Sought here is the strain along [100] under uniaxial stress that gives AlIn3N4 (Pm) a transverse strain of 0.224 % within 0.050 %. The values come from PET-OMAD-S in UPET. At settings other than -2, -1, +1 and +2 %, no runs can be done.

The search begins at +2 %, with a result of -0.487 %. So far the result is too low. Because a crystal that is stretched in one direction usually shrinks across it, the search turns to -1 %. The run there gives 0.254 %. The target of 0.224 % is met within the tolerance, and the search is complete after two runs. By interpolation, the setting for exactly 0.224 % is roughly -0.88 %.